## Screening films that contain lutetium by ionisation energy

The target is an ionisation energy of 7.1 eV, with a tolerance of 0.1 eV. We compute candidates from 10 films that contain lutetium one after the other, using PBE in VASP. Earlier calculations give the mean nearest-neighbour distance for every candidate, as the following table shows.

```
candidate	crystal structure	film	mean nearest-neighbour distance (Å)
LuYO3(11-20)	P3m1	3.6 Å	2.0861
LaLuS3(100)	P2_1/m	20.6 Å	2.7079
LuYV2O8(100)	I-4m2	3.6 Å	1.8116
KLuS2(11-20)	R-3m	6.0 Å	2.7482
CsRbLu2Se4(010)	C2/m	8.4 Å	2.9148
LuTaO4(010)	C2/c	5.4 Å	1.9189
LuYBiAs(11-20)	R3m	6.3 Å	2.9024
Lu2YSc3In3N9(010)	–	7 Å, Lu at the surface	2.2806
LuScN2(001)	–	10 Å, Sc at the surface	2.2139
LaLu2YO6(11-20)	–	8 Å, Y at the surface	2.1557
```

Among films that contain lutetium, a larger mean nearest-neighbour distance has mostly gone together with a lower ionisation energy in earlier results, and the search makes use of this. We start with LaLu2YO6(11-20). The calculation gives 4.4 eV. This is too low, so we take a crystal with a smaller mean nearest-neighbour distance next: LuYV2O8(100), whose mean nearest-neighbour distance is 1.8116 Å. It gives 7.0 eV. With its value inside the tolerance around the target of 7.1 eV, this crystal completes the search after two runs.